## ZrO2 (fluorite): minimum direct gap against pressure

At which pressure does the minimum direct gap of ZrO2 (fluorite) reach 3.70 eV, within 0.01 eV? Calculations with PBEsol in Quantum ESPRESSO 7.5 answer this. The structures come from an earlier relaxation with PBE. We can run the calculation at 0, 1.5, 3 and 6 GPa only.

At 0 GPa, the first run gives 3.66 eV. The first run sat at an end of the range. Its value was too low. So only the settings on one side are left. We try 3 GPa next and get 3.70 eV. This meets the target 3.70 eV. No further runs are needed.